The aim is to find the strain along [001] under uniaxial stress at which the density of Ta2O5 (Cm) comes to 7.897 g/cm³, within 0.009 g/cm³. Calculations with MACE-MPA-0+D3(BJ) in MACE are used for this. Calculations are possible at 0, +1.5, +3 and +4.5 % and at no other settings.

The first run, at 0 %, gives 8.072 g/cm³. As stretching a crystal usually lowers its density, and the present result is too high, the setting +3 % lies on the appropriate side. Its run gives 7.954 g/cm³. Drawing a straight line through the last two results places the target at about +4.4 %. The run is made at +4.5 %, the nearest setting, and gives 7.893 g/cm³. This value meets the tolerance, and no further runs are needed.